Selecting among films with (111) faces by their surface energies

The aim is to find, among 13 films with (111) faces, one with a surface energy of 1.28 J/m² to within 0.05 J/m². I compute the surface energy for one candidate at a time using EAM in LAMMPS.

I start from the mean nearest-neighbour distance values of the candidates, known from earlier calculations and collected in the following table.

```
candidate   crystal structure    film  mean nearest-neighbour distance (Å)
Ag(111)                   fcc   7.0 Å                                2.867
Au(111)                   fcc  18.8 Å                                2.843
Co3Ag(111)         Cu3Au type   6.4 Å                                2.548
Cu3Au(111)         Cu3Au type  12.9 Å                                2.592
CuAu3(111)         Cu3Au type   6.9 Å                                2.702
Al2Pd(111)       antifluorite  13.7 Å                                2.574
PdPt3(111)         Cu3Au type   9.1 Å                                2.688
Ru(111)                   fcc  19.8 Å                                2.715
AgAu3(111)         Cu3Au type   4.7 Å                                2.734
Al(111)                   fcc  11.5 Å                                2.860
Co3Cu(111)         Cu3Au type   4.1 Å                                2.473
Fe3Ni(111)         Cu3Au type   6.0 Å                                2.446
Fe(111)                   bcc   4.9 Å                                2.441
```

For films with (111) faces, earlier results indicate that the surface energy is mostly lower where the mean nearest-neighbour distance is larger. This guides my choice.

I start with Co3Cu(111), whose surface energy comes out as 1.85 J/m². Too high. A crystal with a larger mean nearest-neighbour distance comes next, namely Cu3Au(111) at 2.592 Å, which gives 1.31 J/m². I therefore take this crystal as the one I was looking for, since its result meets the target within the tolerance. In total I made two runs.